The aim of this series of runs is to find the thickness of a film with (110) faces at which the mean nearest-neighbour distance of Si2Sn (I4_1/amd) reaches 2.419 Å, within 0.003 Å. Each run is an LDA calculation in VASP 6.6.1. Calculations in this data set can be run only at 3.5, 5.2, 7 and 8.7 Å, and no intermediate settings are available.

The initial run is made at 8.7 Å and gives 2.477 Å. The search began at one end of the settings, where the result turned out too high. Only one direction was left open after that, and the following run, at 5.2 Å, gave 2.436 Å. That step moved toward the target without reaching it. Going further in the same direction, the run at 3.5 Å gives 2.419 Å. The run at 3.5 Å gives 2.419 Å, which meets the target of 2.419 Å. In all, three runs were needed.

All of the runs discussed so far are collected in the following table, in the order in which they were made.

| thickness (Å) | mean nearest-neighbour distance (Å) |
|---|---|
| 8.7 | 2.477 |
| 5.2 | 2.436 |
| 3.5 | 2.419 |